Our aim was to find a candidate among 10 crystals of space group P6_3/mmc with an elastic constant C44 within 6.0 GPa of 93.8 GPa. The calculations were done one crystal at a time in UPET 0.3.1 with PET-OMat-S. Here are the mean nearest-neighbour distances of all the candidates, as found in earlier calculations.

```
candidate  mean nearest-neighbour distance (Å)
Ni2Mo                                   2.4497
CrMoN2                                  2.0698
MgVP2                                   2.4791
NaNbS2                                  2.5963
ScReC2                                  2.1878
Li3P                                    2.4762
ScMoC2                                  2.2022
Na2SnPb                                 3.1660
YTi2N                                   2.3670
TiIn3C3                                 2.2731
```

To pick candidates, we used a trend from earlier results for crystals of space group P6_3/mmc. There, a larger mean nearest-neighbour distance mostly comes with a lower elastic constant C44.

We started with ScReC2, which gives 178.9 GPa.

Since this is too high, the next candidate should have a larger mean nearest-neighbour distance. We chose NaNbS2 (2.5963 Å) and got 40.3 GPa.

From a straight line through the last two results, the target lies at a mean nearest-neighbour distance of about 2.4386 Å. The nearest candidate left is Ni2Mo, with 2.4497 Å, giving 96.9 GPa.

Ni2Mo gives 96.9 GPa, which meets the target. Altogether this took three runs.